### Finding the biaxial strain in the (001) plane at which MgZn2CdTe4 (Cm) reaches a chosen density

At what biaxial strain in the (001) plane does the density of MgZn2CdTe4 (Cm) come to 5.328 g/cm³, within 0.008 g/cm³? Calculations with LDA in CP2K will settle this. The calculations are limited to a fixed set of settings, namely -1.5, -0.75, 0, +0.75 and +1.5 %, and no values in between are available.

At 0 %, the starting point, the result is 5.350 g/cm³. The value so far is too high. Since stretching a crystal usually lowers its density, the next setting should lie on the side this indicates, and so we take +1.5 %, which gives 5.274 g/cm³.

Treating the last two runs as lying on a straight line, the target falls at about +0.43 %. At +0.75 %, the nearest available setting, we find 5.312 g/cm³. Between the neighbouring settings 0 % and +0.75 % the result passes the target of 5.328 g/cm³, yet neither run falls within the tolerance. The best we have is +0.75 %, which gives 5.312 g/cm³. If we interpolate linearly, the target corresponds to about +0.43 %.